Calculations with SevenNet-0 in SevenNet 0.13.0 are used to find the pressure at which the volume per atom of Fe2CoNi3Pt2 (Pmmm) equals 12.06 Å³ to within 0.06 Å³. Within this work, runs are possible at 0, 4, 8 and 16 GPa and at no other settings.

A first run is made at 0 GPa and gives 12.45 Å³. It is known that pressure lowers the volume per atom. With the present value too high, the next run therefore uses 8 GPa, which yields 11.75 Å³.

A straight line through the last two runs reaches the target at about 4.5 GPa. The nearest available setting is 4 GPa, and it gives 12.06 Å³. This is within the tolerance, so the search ends here.